At which pressure does the band gap of GaAlAs2 (P-4m2) come to 1.07 eV, within 0.01 eV? Calculations with WC, carried out in FLEUR MaX-R8.1, are used to answer this. All calculations use crystal structures that had previously been relaxed with PBEsol. Only the settings 0, 1, 2 and 3 GPa are available for the runs.

At 3 GPa, the first calculation yields 1.10 eV. The first run, at the extreme setting, gave a value that was too high, which leaves only one direction open. The run at 1 GPa comes next and yields 1.03 eV. A straight line through the last two runs reaches the target at about 2.1 GPa. The nearest available setting is 2 GPa, which gives 1.07 eV. The target is thus met within the tolerance, and the search concludes after three runs.